Problem: at which shear strain between [110] and [001] does the band gap of AlP (zinc blende) reach 1.306 eV, within 0.010 eV? We answer this with PBEsol calculations in the unnamed plane-wave code. Calculations are available only at the following settings: 0, +1.5, +3 and +4.5 %.

We begin at 0 % and obtain 1.453 eV. Our first choice was an extreme setting, and it produced a value that is too high. Only one side of the range is left to search. Running +1.5 % gives 1.383 eV. A straight line through the last two runs reaches the target at about +3.1 %. The nearest available setting is +3 %, which gives 1.300 eV. With this result inside the tolerance, the search ends after three runs.